Search among crystals that contain calcium for a target volume per atom

This report covers a search among 12 crystals that contain calcium for a volume per atom of 33.22 Å³ within 0.90 Å³. Each candidate is calculated separately with PBE in VASP. For guidance, the mean atomic mass of each candidate is known and tabulated here.

| candidate | mean atomic mass (u) |
|---|---|
| CaH (rock salt) | 21 |
| CaSn3N2 (P6/mmm) | 71 |
| CaScSi3 (cubic perovskite) | 34 |
| CaSi2Sb2 (P-3m1) | 68 |
| CaMg3F8 (Cmmm) | 22 |
| CaB12 (Im-3m) | 13 |
| CaAu4 (Cmmm) | 166 |
| CaSi3N2 (P6/mmm) | 25 |
| Ca2Ta3O (P4mm) | 107 |
| CaBiCl3 (cubic perovskite) | 71 |
| CaF (wurtzite) | 30 |
| Ca2ZrN2 (R-3m) | 40 |

The choice of candidates follows a trend seen earlier for crystals that contain calcium. Where the mean atomic mass is higher, the volume per atom is mostly larger as well.

First candidate: CaSi3N2. Calculated volume per atom: 12.60 Å³. The result is too low. CaAu4, with a higher mean atomic mass (166 u), follows and gives 32.81 Å³. This crystal meets the target, and no further candidates need to be checked.